# Strain along [0001] under uniaxial stress required for a target Fermi velocity in WN (WC type)

This search determines the strain along [0001] under uniaxial stress that gives WN (WC type) a Fermi velocity of 7.256 ×10⁵ m/s within 0.009 ×10⁵ m/s. Each run is an r2SCAN calculation in VASP 6.6.1. No runs can be made at settings other than 0, +1.5, +3 and +4.5 %.

A first run at 0 % yields 7.287 ×10⁵ m/s. The first run used the setting at one end of the range. Its value was too high. Only settings on one side are left, so +3 % is next. It gives 7.185 ×10⁵ m/s. The last two runs define a straight line that meets the target at about +0.9 %. Running at the nearest available setting, +1.5 %, gives 7.254 ×10⁵ m/s. This is within the tolerance, and the search ends here.

The table below lists all runs described above in the order they were performed.

| strain (%) | mean Fermi velocity (×10⁵ m/s) |
|---|---|
| 0 | 7.287 |
| 3 | 7.185 |
| 1.5 | 7.254 |